For Ta3NbP4 (Pm), the strain along [100] under uniaxial stress that gives a density of 9.782 g/cm³, within 0.009 g/cm³, is sought with PBE calculations in GPAW 26.7.0. The search is limited to runs at -2.4, -1.2, 0, +1.2 and +2.4 %.

Starting at +1.2 % gives 9.633 g/cm³. So far the result is too low, and stretching a crystal usually lowers its density. The search therefore moves to 0 %: 9.676 g/cm³.

A straight line through the last two runs reaches the target at about -3.0 %. The nearest available setting, -2.4 %, gives 9.780 g/cm³. This is within tolerance of the target, 9.782 g/cm³, and the search ends after three runs.